To find which of 14 crystals that contain strontium has a transverse speed of sound of 2.243 km/s within 0.080 km/s, I calculated the candidates one by one with r2SCAN in the unnamed plane-wave code.

The following table lists the mean atomic mass of each candidate, which was known before the search.

```
candidate                  mean atomic mass (u)
BaSr2CaSb2O (I4mm)                        87.45
SrCeO3 (P3m1)                             55.15
Sr4TeS3 (Pm-3m)                           71.78
Sr2LiReO6 (Fm-3m)                         46.44
BaSrZrTiO6 (F-43m)                        46.00
SrNbO3 (cubic perovskite)                 45.70
Sr2TiTaNi2As4 (C222)                      82.11
SrWO4 (I4_1/amd)                          55.91
Sr2GaSbO6 (P4/mmm)                        46.27
SrSi2 (CdI2 type)                         47.93
BaSrCa2Sb2O (Imm2)                        80.66
SrPdGe3 (I4mm)                            82.39
Sr2FeRuO6 (Fm-3m)                         42.81
SrNiWAs2 (I-4m2)                          96.00
```

In earlier results for crystals that contain strontium, the ones whose mean atomic mass is higher mostly have a transverse speed of sound that is lower. This trend, which I apply only within crystals that contain strontium, guided the choice. The transverse speed of sound of Sr2GaSbO6, the first candidate, is 4.122 km/s. To bring the result down, I turned to BaSr2CaSb2O, which has a higher mean atomic mass of 87.45 u. Its result is 2.278 km/s. With this result, the crystal meets the target value 2.243 km/s, and no further candidates were needed.